**Tuning the formation energy of TaCu3Se4 (P-43m) by share of Cu replaced by Ag**

This search looks for the share of Cu replaced by Ag that gives TaCu3Se4 (P-43m) a formation energy of -0.37 eV/atom, with a tolerance of 0.01 eV/atom. All runs use PBEsol in GPAW. The available settings are limited to 0, 33.3, 66.7 and 100 %.

The run at 33.3 % comes first and gives -0.45 eV/atom. With the result too low and only one run so far, a second is made at 0 %: -0.48 eV/atom.

That step led away from the target, so the search turns to 66.7 % and obtains -0.41 eV/atom. Continuing in the same direction, the next run at 100 % gives -0.37 eV/atom. The target of -0.37 eV/atom is met within the tolerance, and the search is complete.

The complete sequence of runs is given in the following table.

\begin{tabular}{lr}
\hline
share replaced (\%) & formation energy (eV/atom) \\
\hline
33.3 & -0.45 \\
0 & -0.48 \\
66.7 & -0.41 \\
100 & -0.37 \\
\hline
\end{tabular}